### Searching crystals that contain selenium for a target electronic permittivity

This section searches 12 crystals that contain selenium for an electronic permittivity of 5.13 within 0.08. Each candidate is calculated in turn with r2SCAN+D4 in the unnamed plane-wave code.

The following table shows the band gap of each candidate, taken from earlier calculations.

\begin{tabular}{lrr}
\hline
candidate & structure & band gap (eV) \\
\hline
MgSe & R3m & 3.4 \\
GaSe & Pnnm & 1.6 \\
Mg2TeSe & P4/mmm & 1.3 \\
LiAlSe2 & I-42d & 3.5 \\
Mg3SeS2 & Cmcm & 3.7 \\
LiInSe2 & I-42d & 2.1 \\
Mg6Se5S & P-62m & 3.3 \\
Cd4SeS3 & P-43m & 1.4 \\
Al2SeS & P-6m2 & 1.6 \\
SiSe2 & C222\_1 & 2.3 \\
LiGaSe2 & I-42d & 2.8 \\
Mg6SeS5 & P-62m & 3.9 \\
\hline
\end{tabular}

For crystals that contain selenium, earlier results link a larger band gap to a mostly lower electronic permittivity, and the search relies on this link.

1. For the first candidate, Al2SeS, the calculation yields 5.57.
2. To bring the result down, we take a crystal with a larger band gap, namely LiInSe2 at 2.1 eV. Its result is 5.36.
3. A straight line through the last two results puts the target at a band gap of about 2.6 eV. Of the remaining candidates, LiGaSe2 comes closest, with 2.8 eV, and gives 5.35.
4. The value exceeds the target, so we move to Mg6Se5S, whose band gap of 3.3 eV is larger. It gives 5.66.
5. For Mg6Se5S, the result departs from the target despite the rule of thumb. The band gap alone does not determine the outcome. Since the result is too high, the next candidate has a larger band gap. We choose Mg6SeS5 (3.9 eV) and obtain 5.08.

The value lies within the tolerance, so this is the crystal in question and no further candidates need checking.